**Finding the pressure that gives TiCo6Mo (P-6m2) its wanted lattice parameter c**

For TiCo6Mo (P-6m2), we search for the pressure that brings the lattice parameter c to 4.046 Å, within 0.004 Å. Each run uses r2SCAN in VASP 6.6.1. The available runs use 0, 4, 8 and 16 GPa, and nothing lies in between.

We start at 0 GPa and obtain 4.055 Å. At this point the value is too high. The next run uses 8 GPa, because pressure usually shortens the lattice parameters, and it gives 4.019 Å.

Since the results at 0 GPa and 8 GPa bracket the target, we try 4 GPa, which lies between them, and obtain 4.036 Å. Between 0 GPa and 4 GPa, which sit next to each other among the settings, the result crosses 4.046 Å. Neither value lies within the tolerance, so the search ends without a match. 0 GPa gives the nearest result, 4.055 Å. Interpolating linearly, the target falls at about 1.9 GPa.